Using PBEsol in VASP, I vary the strain along [010] under uniaxial stress until the volume per atom of WMo (Imma) is 15.497 Å³ to within 0.010 Å³. My runs have to be done at one of -2.4, -1.2, 0, +1.2 and +2.4 %.

The first run, at +2.4 %, gives 15.689 Å³. Result is too high. From physics, stretching a crystal usually gives it more volume. Next I ran +1.2 %, and it gave 15.608 Å³. The linear estimate from the last two runs is about −0.4 %. I used 0 %, the closest setting, and got 15.530 Å³. Right direction, not far enough. Next is −1.2 %, further on, which gives 15.458 Å³. No setting hits the target. −1.2 % and 0 % are neighbours, and 15.497 Å³ lies between their results, but neither is within tolerance. The closest is 0 % with 15.530 Å³. A straight line between the two reaches 15.497 Å³ at about −0.5 %.

All runs from this entry, in the order I carried them out, are in the table below.

| strain (%) | volume per atom (Å³) |
|---|---|
| 2.4 | 15.689 |
| 1.2 | 15.608 |
| 0 | 15.530 |
| −1.2 | 15.458 |